To find the strain along [010] under uniaxial stress that gives Al5CoCu (Cm) a volume per atom of 14.250 Å³ within 0.020 Å³, I ran r2SCAN calculations in VASP. Runs are possible only at -1.2, 0, +1.2 and +2.4 %.

The first setting is 0 %. The result is 14.123 Å³. The value so far is too low. Since stretching a crystal usually gives it more volume, the next run was +2.4 %, which gave 14.291 Å³.

The target lies between the results at 0 % and +2.4 %, so the next run is at +1.2 %, between them. It gives 14.212 Å³. No setting reaches the target of 14.250 Å³ within the tolerance. The target lies between the results for +1.2 % and +2.4 %, which are neighbouring settings, but neither result is close enough. The closest is +1.2 %, at 14.212 Å³. A straight line between the two results reaches 14.250 Å³ at about +1.8 %.